## Searching crystals that contain tin for a given effective electron mass

We want to find, among 11 crystals that contain tin, one with an effective electron mass of 0.37 mₑ (within 0.02 mₑ). Each candidate is calculated in turn using PBEsol in VASP. The table below lists the band gap of each candidate, as known from earlier calculations.

| candidate | structure | band gap (eV) |
|---|---|---|
| Sr2MgSn2O7 | P-42_1m | 2.28 |
| Si3SnO8 | R3m | 3.21 |
| K8SiSn3O12 | Pm | 2.31 |
| Si3SnC2 | P321 | 0.80 |
| CaZnSnSe4 | Aem2 | 1.12 |
| Zr3SnO8 | R-3 | 3.32 |
| ZnSnBr6 | R-3 | 0.85 |
| Ge2SnN4 | Imma | 0.74 |
| Mg2SnO4 | spinel | 1.98 |
| TiSn2Pb3O9 | Pm | 1.72 |
| Mg4Si3SnN8 | P3m1 | 0.83 |

Earlier results show that, for crystals that contain tin, those with a larger band gap mostly have a larger effective electron mass. The choice of candidates follows this. I started with K8SiSn3O12, whose effective electron mass comes out as 0.44 mₑ. Since the result is too high, I moved to a crystal with a smaller band gap, namely Mg2SnO4 (1.98 eV), which gives 0.26 mₑ. Drawing a straight line through the last two points, the target corresponds to a band gap near 2.18 eV. The nearest remaining crystal is Sr2MgSn2O7 (2.28 eV), which gives 0.38 mₑ. With this result the crystal counts as a match for 0.37 mₑ, and no further candidates need to be checked.